Our question concerns AlSbP2Br2 (P2/m): what pressure brings its density to 4.27 g/cm³, give or take 0.02 g/cm³? To find out, we run PET-MAD-S 1.6 calculations in UPET. For this task, the runs have been set up at 0, 1, 2, 3 and 4 GPa and at no other settings.

As a starting point we take 2 GPa, and the result is 4.45 g/cm³. Our current result is too high, and we know that pressure raises the density. This tells us which side of the range to search, and the next run, with 1 GPa, gives 4.36 g/cm³. The linear estimate based on the last two runs is about 0.0 GPa. Since 0 GPa is the nearest setting we have, we run there and find 4.26 g/cm³. This meets the target of 4.27 g/cm³ within the tolerance, and the search is complete.